Target: a formation energy of 1.063 eV/atom, within 0.050 eV/atom, among 10 crystals that contain silver. Each candidate is calculated in turn with r2SCAN in the unnamed plane-wave code. For each candidate, the mean nearest-neighbour distance is already known from earlier calculations:

```
candidate     structure  mean nearest-neighbour distance (Å)
Ag2SiPb        P6_3/mmc                               2.8531
GaAgSnS4            I-4                               2.3434
CuAg4AuSn6          R-3                               2.7510
GaAg2BSe4           I-4                               2.2672
Ag2AuPdSn2       P4/nmm                               2.7524
Nb3Ag        Cu3Au type                               2.9281
GaAg2BS4            I-4                               2.1391
MgCuAgSiSe4         I-4                               2.3929
SrZrAg2S4          Cmm2                               2.5884
AgMo          CsCl type                               2.7705
```

For crystals that contain silver, earlier results link a larger mean nearest-neighbour distance to a higher formation energy in most cases. The choice of candidates follows that trend.

The first candidate is GaAg2BSe4, and its formation energy comes out as -0.335 eV/atom.

That is too low, so a crystal with a larger mean nearest-neighbour distance is next: AgMo, with a mean nearest-neighbour distance of 2.7705 Å. It gives 1.048 eV/atom.

Target of 1.063 eV/atom met. This crystal is the one the search was after.